I searched 15 crystals that contain niobium for a Drude plasma energy of 8.688 eV, allowing 0.200 eV. The calculations were made with PBEsol in GPAW, one candidate after another. Earlier calculations provide the Fermi velocity for all of the candidates, which I list here.

| candidate | structure | mean Fermi velocity (×10⁵ m/s) |
|---|---|---|
| NbRh3 | Cu3Au type | 5.3 |
| NbB2 | P6/mmm | 8.3 |
| NbCrC | P3m1 | 3.8 |
| NbW | CsCl type | 8.3 |
| Nb2RuMo | P4/mmm | 4.0 |
| Nb3Mo | Fm-3m | 5.9 |
| TaNbGe | P3m1 | 4.3 |
| TaNbCN | Pmm2 | 3.8 |
| NbPd3 | I4/mmm | 4.6 |
| TiNbRu2 | Heusler | 3.4 |
| NbVPC | R3m | 3.5 |
| NbSiC2 | P-4m2 | 3.6 |
| NbAlCuAg | P4mm | 6.4 |
| NbVCN | R3m | 4.7 |
| TiNbC | R3m | 3.3 |

For crystals that contain niobium, earlier results indicate that the Drude plasma energy is mostly higher where the Fermi velocity is higher. The choice of candidates followed this.

The first candidate was NbCrC, for which the Drude plasma energy came out as 4.135 eV. As the value was too low, I moved to NbB2, whose Fermi velocity of 8.3 ×10⁵ m/s is higher. It gave 8.519 eV. This crystal is therefore the one sought, found after two runs.